At which biaxial strain in the (001) plane does TiMoN2 (Imm2) attain a mean nearest-neighbour distance of 2.143 Å (tolerance 0.002 Å)? This is addressed with PET-MAD-S 1.6 calculations performed in UPET 0.3.1. Calculations are available only at the following settings: -2.4, -1.6, -0.8 and 0 %.

The first run, at -2.4 %, gives 2.119 Å. The current value is too low. Since stretching a crystal usually moves its atoms apart, the next run uses -0.8 % and gives 2.142 Å. As this is within tolerance of the target value, no further runs are needed.